### Search over biaxial strain in the (001) plane for a target minimum direct gap in CsPbF3 (cubic perovskite)

This section determines the biaxial strain in the (001) plane that gives CsPbF3 (cubic perovskite) a minimum direct gap of 2.98 eV, within 0.01 eV, from PBE calculations in VASP. The available settings are limited to -2, -1, 0, +1 and +2 %.

At 0 %, the first calculation yields 2.95 eV.

The value falls short of the target. To find the direction, we run a second calculation at −1 %, which gives 2.84 eV.

The change goes the wrong way, so the next run uses +1 %, on the other side, and gives 2.98 eV.

This lies within the tolerance of the target, and the search ends here.

We summarize all of these runs in the table below, listed in the order in which they ran.

```
strain (%)  minimum direct gap (eV)
0                              2.95
−1                             2.84
1                              2.98
```